The question here is simple: which pressure gives MgZnO2 (P3m1) a lattice parameter c of 4.938 Å, to within 0.009 Å? We answer it step by step with PBEsol calculations in Quantum ESPRESSO 7.5. We are limited to a fixed set of settings here, namely 0, 2.5, 5 and 10 GPa, so no other values can be chosen.

We begin at 0 GPa, which gives 5.124 Å. With the value currently too high, we can use the fact that pressure usually shortens the lattice parameters. This points us to 2.5 GPa, which gives 5.081 Å.

If we draw a straight line through the last two results, it meets the target at roughly 10.8 GPa. We therefore run at 10 GPa, the closest available setting, and get 4.940 Å. That is close enough to the target of 4.938 Å, and we can stop.